The task was to find the pressure that brought the band gap of GaB5Sb3N3 (C2) to 0.354 eV, within 0.020 eV. Calculations were done with PBE+D3(BJ) in Quantum ESPRESSO. Only the settings 0, 1.5, 3 and 6 GPa were accessible to the calculations.

The search began at 0 GPa, with a result of 0.446 eV.

With the first run at one end of the range and its value too high, the remaining settings all lay on one side. We ran 3 GPa next and obtained 0.264 eV.

A straight line through the last two runs reached the target at about 1.5 GPa. The nearest available setting was 1.5 GPa, which gave 0.363 eV.

That result lay close enough to the target of 0.354 eV, so no further runs were made.